The aim of this part was to find the biaxial strain in the (0001) plane at which the density of ScN (P6_3/mmc) reached 3.695 g/cm³, within 0.008 g/cm³. To answer this, calculations were run with optB88-vdW in CP2K 2026.2. We were able to run the calculations at -1.5, -0.75, 0, +0.75 and +1.5 % and at no other settings.

The first run, at 0 %, gave 3.639 g/cm³. At this point the value was too low. From physics, stretching a crystal usually lowers its density. Following this, −1.5 % was run next and gave 3.721 g/cm³.

A straight line through the last two runs reached the target at about −1.02 %. The nearest available setting was −0.75 %, which gave 3.680 g/cm³. Although the target of 3.695 g/cm³ fell between the results of −1.5 % and −0.75 %, neither of these neighbouring settings came within the tolerance, so the search found no setting. The nearest result was 3.680 g/cm³, obtained with −0.75 %. Linear interpolation placed the target at roughly −1.02 %.